At which pressure does the volume per atom of Sc2AlInN4 (Imma) come to 11.064 Å³, within 0.020 Å³? Calculations with PET-OMat-S, run in UPET 0.3.1, are used to settle this. The available settings are 0, 3, 6 and 9 GPa, and runs at any other setting are not possible.

The initial run is made at 0 GPa and returns 11.223 Å³.

It is known that pressure lowers the volume per atom. With the value so far too high, the workflow continues on the side this indicates and calculates 6 GPa, which yields 10.898 Å³.

A linear estimate based on the last two runs gives about 2.9 GPa, and the run at the nearest available setting, 3 GPa, results in 11.053 Å³.

This meets the target within the allowed tolerance, and the search ends with three runs in total.

Taken together, the runs described in this section are summarised below in the order in which they were made.

```
pressure (GPa)  volume per atom (Å³)
0                             11.223
6                             10.898
3                             11.053
```